The goal is a mean nearest-neighbour distance of 2.3103 Å for KMgScN2 (P-4m2), within 0.0006 Å. We vary the strain along [001] under uniaxial stress and calculate with AM05 in SIESTA 5.4.2. Calculations are available only at 0, +0.8, +1.6 and +2.4 %.

Run one uses 0 % and gives 2.3032 Å. Because stretching a crystal usually moves its atoms apart, a result that is too low points to +1.6 %. That setting gives 2.3105 Å. The target is reached within the tolerance. In total, two runs were made.